At what thickness of a film with (111) faces is the surface energy of W (bcc) equal to 3.697 J/m², within 0.010 J/m²? We answer with PBE runs in GPAW. The available settings are limited to 4.6, 5.5, 6.4 and 7.4 Å.

At 4.6 Å, the first run gives 3.514 J/m².

Result of the first run: too low, at the end of the range. Hence the search continues on the one remaining side, with 6.4 Å, which gives 3.696 J/m². Close enough to 3.697 J/m², within the tolerance. Done.